The work function of IrMo (Pmma) was calculated with VASP 6.6.1 at the r2SCAN level for several values of the thickness of a film with (001) faces, until a value of 5.007 eV was reached within 0.007 eV. The search is limited to the values 4.8, 9.6, 14.4 and 19.2 Å, at which calculations can be performed.

The first calculation, performed at 4.8 Å, yielded 5.191 eV. The first run sat at the edge of the available settings and exceeded the target. The search therefore moved inward to 9.6 Å, where the result was 5.061 eV. Since the previous change was insufficient though correct in direction, the next run was made further on, at 14.4 Å, yielding 5.004 eV. With this value, the target is reproduced within the tolerance, and the search was terminated.